Among 8 crystals of space group I4/mmm, find one with a density of states near the Fermi level of 0.49 states/eV per atom (tolerance 0.02 states/eV per atom). Calculations: WC in FLEUR MaX-R8.1, one candidate per run. All structures had been relaxed with LDA before these runs. Each candidate's mean atomic mass is known in advance:

| candidate | mean atomic mass (u) |
|---|---|
| CaAg3 | 91 |
| MgAg3 | 87 |
| Ni | 59 |
| LiAg3 | 83 |
| CdAg3 | 109 |
| Fe2Ni | 57 |
| YIr2Si2 | 106 |
| Ba2IrO4 | 76 |

Among crystals of space group I4/mmm, those with a higher mean atomic mass have mostly had a lower density of states near the Fermi level in earlier results. That guides which candidate to try.

1. The first candidate is CaAg3, with a density of states near the Fermi level of 0.42 states/eV per atom.
2. Too low. A lower mean atomic mass should help, so the next candidate is MgAg3, with a mean atomic mass of 87 u. It gives 0.27 states/eV per atom.
3. The result of MgAg3 moved away from the target, so the mean atomic mass is only part of the picture. As the value fell short of the target, Ba2IrO4, whose mean atomic mass is lower at 76 u, was calculated next and gave 0.48 states/eV per atom.

So this one matches 0.49 states/eV per atom, and the search ends here.